# Dependence of the lattice parameter b of ZrHf4N5 (Immm) on the share of N replaced by C and choice of a working point

The aim of this experiment is to find the share of N replaced by C at which ZrHf4N5 (Immm) has a lattice parameter b of 4.546 Å, with a tolerance of 0.006 Å. The runs use r2SCAN in VASP. The possible settings for a run are limited to 0, 20, 80 and 100 %, so the answer has to be found among these values.

A first calculation at 100 % returns 4.647 Å. The value obtained at the extreme setting used first is too high. This leaves only the settings on one side to be examined, beginning with 80 %, for which the calculation gives 4.620 Å. A straight line through the last two runs reaches the target at about 25 %. The nearest available setting is 20 %, which gives 4.550 Å. With this the target of 4.546 Å is met within the tolerance, and the search is complete.

For reference, every run from the steps above is collected here in the order it was made.

| share replaced (%) | b (Å) |
|---|---|
| 100 | 4.647 |
| 80 | 4.620 |
| 20 | 4.550 |